### Minimum direct gap among crystals of four elements

The question: which of 10 crystals of four elements has a minimum direct gap of 0.40 eV, within 0.10 eV? The minimum direct gap is calculated with HSE06 in VASP, for one candidate at a time. The structures were relaxed beforehand with PBEsol.

The mean atomic mass is already known for every candidate. It is listed below.

| candidate | structure | mean atomic mass (u) |
|---|---|---|
| Y2ScAlO6 | R3 | 34.6 |
| Al4Ga2P5N | P3m1 | 34.7 |
| NbVIn2O8 | P2 | 41.8 |
| In3AgSb2Te2 | P-4m2 | 118.9 |
| ZnHg3Se2S2 | P3m1 | 111.2 |
| ScInCu2O4 | C2/m | 43.9 |
| Ba2TiPbO6 | Amm2 | 62.6 |
| Sr3BPO3 | P6_3/mmc | 44.1 |
| AlAgSeS | Cc | 61.5 |
| Ga2In2As3P | P3m1 | 78.1 |

We use a rule from earlier results for crystals of four elements. A higher mean atomic mass usually comes with a smaller minimum direct gap. This guides the choice.

1. Our first choice is Ba2TiPbO6. The calculation gives 2.37 eV.
2. Too high. The next candidate should have a higher mean atomic mass. We take ZnHg3Se2S2 (111.2 u), which gives 0.44 eV.

This is the crystal we were looking for.